Finding a crystal with a given minimum direct gap among crystals that contain germanium

We are looking for a crystal among 14 crystals that contain germanium whose minimum direct gap is 5.191 eV to within 0.200 eV. The minimum direct gap is calculated for one candidate after another, using mBJ in VASP 6.6.1. The structures themselves come from an earlier relaxation with HSE06, not from the method used for the properties.

We do not need to calculate the mean atomic mass, because it is already known for all candidates, and the table lists it.

```
candidate	mean atomic mass (u)
GeTe2 (P4_12_12)	109
GeSnS4 (I-4)	53
ZnCu2GeSe4 (I-4)	73
Cu2GePbSe2S2 (C2)	79
GeSe2 (P4_12_12)	77
SiGe5N8 (Pm)	36
GeO2 (P4_12_12)	35
HfGeO3 (cubic perovskite)	60
HfGeN2O (Cc)	59
GeS2 (P4_12_12)	46
Cd2Ge2AsP3 (C2)	67
Mg2GeSnO6 (C2/m)	34
GeS2 (I-42d)	46
Li8GeSnO8 (Amm2)	21
```

To choose among the candidates, we relied on a trend seen in earlier results for crystals that contain germanium: a higher mean atomic mass mostly goes with a smaller minimum direct gap.

First we calculate Cd2Ge2AsP3, which gives 1.435 eV. Since we are below the target, we look for a lower mean atomic mass. For Li8GeSnO8 it is 21 u, and the result is 5.282 eV. This crystal is therefore the one we set out to find, with 5.191 eV as the target, and no further candidates needed checking.